The effective electron mass of crystals that contain tin and the selection of a candidate

Calculations with PBEsol+U in SIESTA are used, one candidate at a time, to find which of 8 crystals that contain tin has an effective electron mass of 0.196 mₑ to within 0.010 mₑ. Structural relaxation had already been done with r2SCAN, and the calculations use those structures.

Listed in the following table is the band gap of each candidate, as obtained in earlier calculations.

| candidate | band gap (eV) |
|---|---|
| Ti2SnPb3O9 (P4/mmm) | 2.067 |
| BaSn2PbO6 (Amm2) | 0.870 |
| ZnCdSn4O10 (Amm2) | 0.677 |
| Ba3HfSn2O9 (Cmmm) | 1.906 |
| BaSn2PbO6 (P4/mmm) | 0.760 |
| MgZnSn4O10 (Amm2) | 1.385 |
| ZnCuSn4O10 (Amm2) | 1.099 |
| Hf2GeSnO8 (Cm) | 2.400 |

The choice of the next candidate draws on earlier results for crystals that contain tin: there, a larger band gap mostly accompanies a larger effective electron mass. With Ti2SnPb3O9 as the first candidate, the result is 0.767 mₑ. Too high a result points to a smaller band gap, and ZnCdSn4O10, at 0.677 eV, is calculated next, yielding 0.191 mₑ. Here the tolerance is met, and this crystal is the one that was looked for.